The goal is a change in volume per atom of -3.348 % for SrF2 (fluorite), within 0.400 %. We change the pressure and calculate the change in volume per atom with r2SCAN, using VASP. The available settings are 2, 4, 6 and 8 GPa. No other values can be used.

The search starts at 6 GPa, with a result of -6.556 %. The result is below the target. To find the direction, we run at 4 GPa. This gives -4.619 %. From the last two runs, a straight line points to about 2.7 GPa. We use 2 GPa, the nearest available setting. The result is -2.473 %. We stop here. The target of -3.348 % lies between the values from 2 GPa and 4 GPa, and no setting lies between them. Both values are outside the tolerance. 2 GPa comes closest with -2.473 %. Interpolation gives an estimate of about 2.8 GPa.